The question here is at which biaxial strain in the (100) plane the density of LiPSe2 (Cc) reaches 3.66 g/cm³, within 0.01 g/cm³. We answer it with PBE calculations in GPAW 26.7.0. The available settings are limited to 0, +0.8, +1.6 and +2.4 %.

Starting at +2.4 %, the result is 3.57 g/cm³. Our current value is too low, and stretching a crystal usually lowers its density. The search therefore moves to +1.6 %, which gives 3.62 g/cm³. The last two runs, joined by a straight line, put the target at roughly +0.96 %. At +0.8 %, the closest setting to that, the result is 3.66 g/cm³. The result is close enough to the target, so we are done after three runs.